**What thickness of a film with (11-20) faces gives CaCu2S2 (P-3m1) the minimum direct gap we are after**

Our target is a minimum direct gap of 1.195 eV for CaCu2S2 (P-3m1), within 0.006 eV, and the setting to vary is the thickness of a film with (11-20) faces. Each run is a PBEsol calculation in the unnamed plane-wave code. Only certain settings are open to the calculations here, namely 3.8, 7.7, 11.5 and 15.4 Å.

Starting at 11.5 Å, we obtain 1.213 eV. This is above the target, but one run alone cannot say in which direction to move. A second run at 7.7 Å gives 1.261 eV. The step took us in the wrong direction. Going the other way, to 15.4 Å, yields 1.198 eV. The result is within the tolerance, so the search finishes after three runs.

Below, the runs are listed one by one, in the same order as they were performed.

| thickness (Å) | minimum direct gap (eV) |
|---|---|
| 11.5 | 1.213 |
| 7.7 | 1.261 |
| 15.4 | 1.198 |